### Setting the volume per atom of NiSi2 (fluorite) through the biaxial strain in the (111) plane

At what biaxial strain in the (111) plane does the volume per atom of NiSi2 (fluorite) reach 12.82 Å³, to within 0.04 Å³? This is answered with a series of PBEsol calculations in Quantum ESPRESSO. No intermediate settings are available, as runs are limited to -1.5, 0, +1.5 and +3 %.

At +3 %, the initial run yields 13.55 Å³. Because stretching a crystal usually gives it more volume and the current value is too high, the workflow selects 0 % as the next setting. It returns 13.06 Å³. A linear estimate from the last two results puts the target at roughly -1.5 %, so the next run is at -1.5 %. It gives 12.82 Å³. With this value inside the tolerance, the workflow finishes.